This section identifies which of 11 crystals that contain tin has a minimum direct gap of 0.377 eV, within 0.090 eV. The minimum direct gap is calculated for one candidate at a time with LDA in VASP. From earlier calculations, the candidates have the following values of mean nearest-neighbour distance.

\begin{tabular}{lrr}
\hline
candidate & structure & mean nearest-neighbour distance (Å) \\
\hline
Sn3Se2S4 & P3m1 & 2.6003 \\
Si2SnPbO8 & Pmmm & 1.8369 \\
Si3Ge4Sn & P-43m & 2.4248 \\
Si2GeSnO8 & Pmmm & 1.8139 \\
Ba4ZrSnO8 & C2/m & 2.2229 \\
HfSnO4 & Cmmm & 2.0579 \\
SnTeO4 & Cmmm & 2.0813 \\
SnPb5Te6 & C2/m & 3.1583 \\
BaSn2PbO6 & P4/mmm & 2.1978 \\
Mg2ZrSnO6 & P4/mmm & 2.1572 \\
MgZn3Sn2Se6 & P31m & 2.4944 \\
\hline
\end{tabular}

Earlier results for crystals that contain tin show that those with a larger mean nearest-neighbour distance mostly have a smaller minimum direct gap. This trend guides the choice of candidates. The search begins with Sn3Se2S4, whose minimum direct gap comes out as 1.043 eV. The value lies above the target. The search therefore moves to SnPb5Te6, with a larger mean nearest-neighbour distance of 3.1583 Å, and obtains 0.325 eV. With its result inside the tolerance, this crystal is the one sought, and no further candidates are examined.